Which of the bismuth-doped crystals that contain oxygen has the gap between filled and empty levels we want

Which of these 12 bismuth-doped crystals that contain oxygen has a gap between filled and empty levels of 0.710 eV, within 0.090 eV? We find out by running r2SCAN+D3(BJ)-ATM in the unnamed code on one candidate at a time. The table below collects the distance to the site's neighbours of each candidate, as earlier calculations give it.

```
candidate,crystal structure,defect,mean distance to neighbours (Å)
GeSnO4,Cmmm,"Bi-doped, cell of 24 atoms",2.16
TiO2,I4_1/amd,"Bi-doped, cell of 30 atoms",2.15
Mg2GeO4,spinel,"Bi-doped, cell of 56 atoms",2.09
Ge2SnO6,C2,"Bi-doped, cell of 36 atoms",2.11
ScTaO4,P2/c,"Bi-doped, cell of 24 atoms",2.10
HfO2,P4_2/nmc,"Bi-doped, cell of 48 atoms",2.17
Sn2O3,–,"Bi-doped, sheet, cell of 30 atoms",2.35
HgO,Pnma,"Bi-doped, cell of 32 atoms",2.27
ScVO4,I4_1/a,"Bi-doped, cell of 24 atoms",2.00
Ca3SiO,Imma,"Bi-doped, cell of 40 atoms",3.40
ZrO2,rutile,"Bi-doped, cell of 24 atoms",2.21
ZrGeO4,P4/nbm,"Bi-doped, cell of 24 atoms",2.09
```

We lean on a trend from earlier results. In bismuth-doped crystals that contain oxygen, the ones with a larger distance to the site's neighbours mostly show a smaller gap between filled and empty levels, and that tells us where to look. First up is Bi-doped GeSnO4. It comes out at 0.000 eV. Since we're below the target, we try Bi-doped ScVO4, with its smaller distance to the site's neighbours of 2.00 Å. It gives 2.310 eV. The linear estimate from our last two results points to a distance to the site's neighbours of about 2.11 Å. We take Bi-doped Ge2SnO6, nearest at 2.11 Å, and get 0.672 eV. This crystal fits 0.710 eV, and the search ends here after three runs.